SiGe3O8 (C2/m): matching a target band gap by adjusting the share of Ge replaced by Sn

This search asks which share of Ge replaced by Sn gives SiGe3O8 (C2/m) a band gap of 1.550 eV, within 0.050 eV. The calculations are done with PBEsol in VASP. Runs can be done at 0, 33.3, 66.7 and 100 %, but not at any setting in between or beyond.

Our starting point is 100 %, which gives 1.271 eV.
The first run used the setting at one end of the range, and its value came out too low. That leaves only settings on one side, so the next run uses 33.3 %. It gives 1.779 eV.
From a straight line through the two latest results, the target should be reached at about 63 %. Running at 66.7 %, the nearest option, gives 1.525 eV.
That falls close enough to 1.550 eV, and the search is done.